**The volume per atom of crystals of space group P-6m2: a targeted search**

This protocol describes a search through 12 crystals of space group P-6m2 for a volume per atom of 9.4 Å³, within 0.8 Å³. The candidates are calculated one by one with VASP at the PBE level. The following table gives the known mean atomic mass of the candidates.

```
candidate	mean atomic mass (u)
Lu2MnBr	121
ScAl3As4	53
Sc2AlN2	29
Sc2AlF3	29
Si4N5	20
Ti2B3	26
Co2Sn	79
Hf3Si2O	101
TlBTe2	118
GaHgS	101
Bi2Te2O3	103
As3Se2	77
```

To guide the choice, we rely on a trend seen in earlier results for crystals of space group P-6m2: where the mean atomic mass is higher, the volume per atom is mostly larger as well.

1. Run 1: Co2Sn, which gives 16.0 Å³.
2. That is too high, so a crystal with a lower mean atomic mass is next: ScAl3As4, with a mean atomic mass of 53 u. It gives 29.9 Å³.
3. Contrary to the rule of thumb, ScAl3As4 took us further from the target. The mean atomic mass evidently does not decide everything, and the search goes on. Since we are above the target, we move to a lower mean atomic mass. Si4N5, at 20 u, gives 9.3 Å³.

The search is complete: this is the crystal we were after, found after three runs.